### Volume per atom of AlSb (zinc blende) as a function of strain along [110] under uniaxial stress

We want the strain along [110] under uniaxial stress at which AlSb (zinc blende) has a volume per atom of 29.786 Å³, with a tolerance of 0.050 Å³. Each run is an rSCAN calculation in VASP. Only the following settings can be used in a run: -3, -1.5, 0, +1.5 and +3 %.

The first run, at 0 %, gives 29.542 Å³.

The next run uses +1.5 % and gives 29.762 Å³. This choice follows from two facts: the value so far is too low, and stretching a crystal usually gives it more volume.

The result meets the target of 29.786 Å³ within the tolerance. The search stops here.